Tuning the volume per atom of YAl5N6 (P-3m1) through the pressure

In this example we search for a value of the pressure. At that value, the volume per atom of YAl5N6 (P-3m1) should be 9.15 Å³, give or take 0.02 Å³. We use r2SCAN in GPAW 26.7.0 for every run. Only the following settings can be chosen for a run: 0, 4, 8 and 12 GPa.

First we try 0 GPa. We obtain 9.29 Å³. The current value is too high. Here the physics helps, since pressure lowers the volume per atom. The next setting is therefore 4 GPa. It gives 9.14 Å³. This is within the tolerance. So the search stops here. One last step is an interpolation between the runs. By that estimate, exactly 9.15 Å³ lies at about 3.73 GPa.